## A search of crystals that contain gallium for a prescribed minimum direct gap

Calculations with PBE in VASP 6.6.1 are used to find, among 15 crystals that contain gallium, one with a minimum direct gap of 2.53 eV within 0.10 eV. Each calculation treats a single candidate. The following table lists the candidates together with their mean nearest-neighbour distance, taken from earlier calculations.

| candidate | mean nearest-neighbour distance (Å) |
|---|---|
| MgGa2N2 (R-3m) | 2.082 |
| Al3Ga2InAs6 (P31m) | 2.498 |
| Al4GaIn2P7 (Imm2) | 2.407 |
| Al4GaBN6 (Cm) | 1.796 |
| GaBiO3 (I4/mcm) | 2.088 |
| AlGa2In2N5 (C222_1) | 2.006 |
| Al2Ga3As3P2 (R3m) | 2.430 |
| ScGaAu2S4 (P-3m1) | 2.356 |
| Ga2Tl2Te3Se (Fmm2) | 2.787 |
| NbGaPb2O6 (P4/mmm) | 2.132 |
| Ga4P3N (P-4m2) | 2.257 |
| Ga4As3P (P-43m) | 2.438 |
| YGaO3 (I4/mcm) | 2.037 |
| YGaIn3N5 (R3m) | 2.131 |
| YAlGaN3 (Cm) | 1.980 |

Among crystals that contain gallium, a larger mean nearest-neighbour distance has mostly gone with a smaller minimum direct gap in earlier results, and the choice is made accordingly.

The search begins with MgGa2N2. Its minimum direct gap is 1.40 eV. The value lies below the target. Choosing a smaller mean nearest-neighbour distance, the next candidate is Al4GaBN6 at 1.796 Å, giving 3.46 eV. A straight line through the last two results places the target at a mean nearest-neighbour distance of about 1.925 Å. Of the remaining candidates, YAlGaN3 comes nearest (1.980 Å), and it gives 2.57 eV. With this result the search among the crystals is complete, after three runs.